The question here is which of 16 crystals of three elements has a minimum direct gap of 1.984 eV to within 0.060 eV. We calculate the minimum direct gap candidate by candidate with LDA, using GPAW. Before the calculations reported here, each structure was relaxed with rev-vdW-DF2.

Below, the candidates are listed together with their known mean atomic mass.

```
candidate  structure  mean atomic mass (u)
SnPb3S4         P4mm                   109
ZrGeO3          I4/m                    42
Ge4Te3S           Pm                    88
MgPbS2           R3m                    74
ZrSO            P3m1                    46
SnPbO2        Pmn2_1                    89
SnAsSe3          R-3                    86
HfSeS           P3m1                    97
GePbO2          P4mm                    78
WMo3S8          Pmm2                    61
SnPbTe2       Pmn2_1                   145
ZnPbSe2        P-6m2                   108
Pb4SeS3         Imm2                   125
Ge3SnO4           Pm                    50
SiSnC2         P-3m1                    43
WCl2O2        Pmc2_1                    57
```

Earlier results for crystals of three elements show that those with a higher mean atomic mass mostly have a smaller minimum direct gap, and we use this to guide the choice among them.

We begin with Pb4SeS3, whose minimum direct gap comes out at 0.861 eV. Being below the target, this calls for a candidate with a lower mean atomic mass. MgPbS2, at 74 u, gives 1.592 eV. A straight line through the last two results puts the target at a mean atomic mass of about 47 u. Of the candidates left, ZrSO comes nearest, with 46 u, and it gives 2.020 eV. The result falls within the tolerance, so this is the crystal the search was after.